Among 12 crystals of space group Immm that contain nitrogen, we want the one whose maximum zone-centre phonon frequency without LO shift lies within 6.0 cm⁻¹ of 662.7 cm⁻¹. We calculate the maximum zone-centre phonon frequency without LO shift for one candidate at a time with MACE-MPA-0, using MACE.

From earlier calculations, the mean nearest-neighbour distance of each candidate is already known:

```
candidate  mean nearest-neighbour distance (Å)
Hf2TeN2                                  2.280
Nb2WCN2                                  2.132
TiNb2N3                                  2.149
LuY2N3                                   2.413
Sc3In2N5                                 2.260
W2MoN3                                   2.143
Ti4VCN4                                  2.093
Zr2MoN3                                  2.248
LuAl2N3                                  2.067
LuSc2N3                                  2.273
Zr2Hf3CN4                                2.274
Zr3V2N5                                  2.181
```

For crystals of space group Immm that contain nitrogen, previous results indicate that the maximum zone-centre phonon frequency without LO shift mostly falls as the mean nearest-neighbour distance rises: a larger mean nearest-neighbour distance tends to mean a lower maximum zone-centre phonon frequency without LO shift. The choice of candidate follows this trend.

First up is LuY2N3, with a calculated maximum zone-centre phonon frequency without LO shift of 490.3 cm⁻¹. The result falls short, so we pick Nb2WCN2, with a smaller mean nearest-neighbour distance of 2.132 Å. Its result is 581.8 cm⁻¹. Since the value is too low, the next choice is LuAl2N3, whose mean nearest-neighbour distance of 2.067 Å is smaller. It yields 665.9 cm⁻¹. Target met: LuAl2N3 gives 665.9 cm⁻¹.